**Crystals of four elements: screening for a target elastic constant C44**

Target for this search: an elastic constant C44 of 41 GPa, within 2 GPa, among 11 crystals of four elements. The candidates are calculated one by one with PET-MAD-S 1.6+D3(BJ) in UPET. The volume per atom of each candidate is known from earlier calculations and is listed below.

```
candidate,volume per atom (Å³)
SrLi2HfGe2 (P-62m),19.803
Ga7InTe3Se5 (P3m1),27.188
AlCuTeS (P-4),22.161
In4TeSe2S (R3m),29.870
BaCaNCl (R3m),22.636
MgScS2I (I-4m2),26.376
Al4GaAsP4 (R3m),20.631
YScInN3 (I4mm),12.817
In8Te2Se5S (P3m1),30.441
MgHgTeSe (R3m),30.545
GaIn3Se3S (P3m1),27.280
```

The choice is guided by a trend seen in earlier results for crystals of four elements: where the volume per atom is larger, the elastic constant C44 is mostly lower.

Starting with In8Te2Se5S, the result was 9 GPa.

As the value is too low, the search moved to a smaller volume per atom, choosing MgScS2I (26.376 Å³). The calculation gave 17 GPa.

A linear estimate from the last two results placed the target at a volume per atom of about 14.181 Å³. The nearest candidate left was YScInN3 (12.817 Å³), which gave 123 GPa.

The straight line through the two latest results met the target at a volume per atom of about 23.306 Å³, and BaCaNCl, at 22.636 Å³, was the nearest candidate left. It gave 31 GPa.

Drawing a straight line through the previous two results pointed to a volume per atom of about 21.569 Å³. Among those left, AlCuTeS (22.161 Å³) was closest. Its result was 40 GPa.

The result matches the target of 41 GPa, so this is the crystal that was looked for. The search took five runs.